At which pressure does the mean nearest-neighbour distance of ZnAl2SiO6 (P-3m1) reach 1.8118 Å, within 0.0005 Å? Calculations with PBE+D3(BJ) in VASP can answer this. Runs were possible at a fixed set of settings only. These were 0, 1.5, 3 and 4.5 GPa.

The search begins at 1.5 GPa, with a result of 1.8082 Å. The current value is too low. Here the physics helps, since pressure usually brings the atoms closer together. The next setting is therefore 0 GPa. It gives 1.8116 Å. The value is within the tolerance. No further runs are needed.